Task: find which of 15 crystals of space group P3m1 has a minimum direct gap of 0.31 eV, within 0.07 eV. Minimum direct gap calculated one candidate at a time with rev-vdW-DF2 in CP2K. Earlier calculations give the following formation energy for the candidates.

| candidate | formation energy (eV/atom) |
|---|---|
| HfSiC2 | −0.17 |
| Al5InN6 | −1.30 |
| Al5InSb6 | −0.17 |
| WMoTeS3 | −0.75 |
| ZrHfSn2Se4S4 | −0.99 |
| YAlBN3 | −0.67 |
| SnPb2Te2Se | −0.43 |
| Zn2Cd2SeS3 | −0.75 |
| ZnCd3Se4 | −0.60 |
| PbI2 | −1.02 |
| ScGaN2 | −1.13 |
| MgHgTe2 | −0.45 |
| Ag2PbSbI | −0.13 |
| GaIn3Se2S2 | −0.55 |
| Ag2PbBiI | −0.05 |

For crystals of space group P3m1, earlier results give a trend: where the formation energy is higher, the minimum direct gap is mostly smaller. The choice of candidates follows this. First candidate: WMoTeS3. Minimum direct gap: 0.92 eV. Above target, so higher formation energy next: SnPb2Te2Se, formation energy −0.43 eV/atom, gives 0.30 eV. This crystal fits. No further candidates checked.